At which pressure does Cu2WSe2S2 (Fmm2) have a minimum direct gap of 1.209 eV, within 0.010 eV? We answer this question with PBE+D3(BJ) calculations in VASP 6.6.1. Only the settings 0, 2, 4 and 6 GPa are open to us for calculations.

At 0 GPa, our first run yields 1.358 eV.

I start at one end of the range, and the result is too high. This leaves settings on one side only. With 4 GPa, the value becomes 1.212 eV.

The result falls within the tolerance, so no further run is needed.